Hf3Mo3Sn2 (R32): finding the biaxial strain in the (11-20) plane that gives a target volume per atom

At which biaxial strain in the (11-20) plane does the volume per atom of Hf3Mo3Sn2 (R32) come to 18.455 Å³, within 0.040 Å³? We answered this with r2SCAN calculations in VASP 6.6.1. Only -2.4, -1.2, 0, +1.2 and +2.4 % are available as settings for the runs.

A first calculation at +1.2 % yields 18.955 Å³. It is known that stretching a crystal usually gives it more volume. The result so far was too high, so the next setting was -1.2 %. This gave 18.548 Å³. The target was not yet reached, so we went on to -2.4 %. It gives 18.326 Å³. Neither -2.4 % nor -1.2 % gives a result within the tolerance, although the two settings are neighbours and the target of 18.455 Å³ lies between their results. The best result is 18.548 Å³, for -1.2 %. A straight line through both results reaches the target at roughly -1.7 %.